This entry tracks a search for the share of As replaced by P that brings the Young's modulus of GaAlAs2 (P-4m2) to 107.2 GPa, within 1.0 GPa, using PBE calculations in the unnamed code. Calculations are available only at the following settings: 0, 25, 50, 75 and 100 %.

At 75 %, the starting point, the result is 116.0 GPa. Too high so far, and one point is not enough to choose a direction. The second run, at 25 %, gives 105.0 GPa. Since the runs at 25 % and 75 % bracket the target, we tried 50 %, which lies between them, and obtained 110.5 GPa. No setting reaches the target within the tolerance. The target of 107.2 GPa lies between the results for 25 % and 50 %, which are neighbours, but neither is close enough. The nearer one is 25 %, with 105.0 GPa. A straight line between the two results would hit the target at about 35 %.